Which of 11 crystals of space group Cmmm that contain oxygen has a net spin moment per atom of 0.176 μB, within 0.040 μB? Candidates are calculated one at a time with PBE in GPAW.

Earlier calculations provide the density of states near the Fermi level for every candidate. The following table collects these values.

```
candidate  DOS within 0.2 eV of the Fermi level (states/eV per atom)
TaMoO4                                                         0.354
TiTaO4                                                         0.527
HfVO4                                                          0.518
BaMn2O3                                                        0.338
TiCrO4                                                         0.281
CaMn2O3                                                        0.387
TiNbO4                                                         0.605
TaVO4                                                          0.504
NbRuO4                                                         0.566
VWO4                                                           0.442
SrMn2O3                                                        0.385
```

Earlier results are available for crystals of space group Cmmm that contain oxygen. They show that the net spin moment per atom mostly falls as the density of states near the Fermi level rises, so a higher density of states near the Fermi level points to a smaller net spin moment per atom. This guides the selection. For CaMn2O3, the first candidate, the net spin moment per atom is 1.143 μB. Since the value is too high, TiNbO4 is taken next for its higher density of states near the Fermi level of 0.605 states/eV per atom. The result is 0.073 μB. From a straight line through the last two results, the target lies at a density of states near the Fermi level of about 0.584 states/eV per atom. The next candidate is NbRuO4, with 0.566 states/eV per atom. Its result is 0.169 μB. This crystal is the one that was sought. Its value matches the target of 0.176 μB within the tolerance.